Volume per atom of AlGa7Sb2P6 (Pm) as a function of biaxial strain in the (001) plane

The aim of this series of runs is to find the biaxial strain in the (001) plane at which the volume per atom of AlGa7Sb2P6 (Pm) reaches 22.732 Å³, within 0.040 Å³. Each run is a MACE-MPA-0 calculation in MACE. Because runs are possible only at -3, -2, -1 and 0 %, any setting outside this list lies beyond what the data set can address.

The initial run is made at 0 % and gives 23.031 Å³. The result up to here was too high. Given that stretching a crystal usually gives it more volume, the appropriate next setting was −1 %, and it gave 22.757 Å³. This is within the tolerance of the target, so the search ended here after two runs.